One at a time, candidates from 16 crystals that contain selenium are calculated with SevenNet-l3i5+D3(BJ) in SevenNet 0.13.0, until one shows a density of 3.297 g/cm³ within 0.100 g/cm³.

The mean atomic mass of each candidate is already known and is listed below:

| candidate | structure | mean atomic mass (u) |
|---|---|---|
| Bi4Sb4Te10SeS | P1 | 135.5 |
| GaAgTeSe | I2_12_12_1 | 96.0 |
| HfSnSe3S | P3m1 | 94.4 |
| AlCuSe2 | I-42d | 62.1 |
| TeSe5 | C2 | 87.1 |
| Mo4Te3SeS4 | Cm | 81.2 |
| Sb4Te3Se3 | C2/m | 110.7 |
| Mo2SeS3 | Pm | 61.2 |
| Sb4Te3Se3 | Cm | 110.7 |
| MgSe | zinc blende | 51.6 |
| Ga2CdSe4 | I-4 | 81.1 |
| BeCd3Te2Se2 | P3m1 | 94.9 |
| SnSeS | Pm | 76.6 |
| Cd3HgTe2Se2 | P3m1 | 118.9 |
| MgZn3Se4 | Cm | 67.0 |
| HgSe | zinc blende | 139.8 |

Among crystals that contain selenium, a higher mean atomic mass has mostly gone with a higher density in earlier results, and the search uses this as a guide.

1. First, Ga2CdSe4 is calculated. Its density is 5.260 g/cm³.
2. To bring the value down, a crystal with a lower mean atomic mass is chosen: MgSe, at 51.6 u. It gives 3.310 g/cm³.

This crystal is the one that was looked for, so the search ends after two runs.